Calculations with PET-OMat-S+D3(BJ) in UPET 0.3.1 are used to determine the pressure at which TaVO5 (I4mm) attains a volume per atom of 17.12 Å³, to within 0.04 Å³. At our disposal are runs at the settings 0, 2, 4 and 6 GPa and at no others, and it is within this set that the answer has to be found.

We begin at 0 GPa, where the calculation gives 17.42 Å³. It is known that pressure lowers the volume per atom. With the current value too high, this fixes the side on which the search must continue, and the run with 2 GPa returned 17.15 Å³. That is close enough to 17.12 Å³, so no further run is needed.